Using LAK in VASP, the mean nearest-neighbour distance of Al2SbP (R3m) is calculated at several values of the biaxial strain in the (0001) plane until it comes to 2.481 Å, within 0.002 Å. The available settings are -1.2, 0, +1.2 and +2.4 %. Runs at other values are not possible.

At +2.4 % the result is 2.492 Å. So far the result is too high. From physics we know that stretching a crystal usually moves its atoms apart. Following that, the next run is at +1.2 %, which gives 2.481 Å. This is within the tolerance, so the search stops here.